Goal: find the pressure at which the volume per atom of TiCo2IrSi4 (Pm) reaches 11.540 Å³, within 0.040 Å³. Calculations with PBEsol in GPAW 26.7.0 answer this. Possible settings: 0, 4, 8, 12 and 16 GPa only.

First run at 0 GPa gives 12.370 Å³.

Pressure lowers the volume per atom. With the current value too high, that points to 4 GPa, which gives 12.127 Å³.

Following a straight line through the last two runs, about 13.7 GPa should hit the target. At 12 GPa, the nearest setting available, the result is 11.718 Å³.

A straight line through the last two runs reaches the target at about 15.5 GPa. The nearest available setting is 16 GPa, which gives 11.539 Å³.

This is within the tolerance, so the search ends.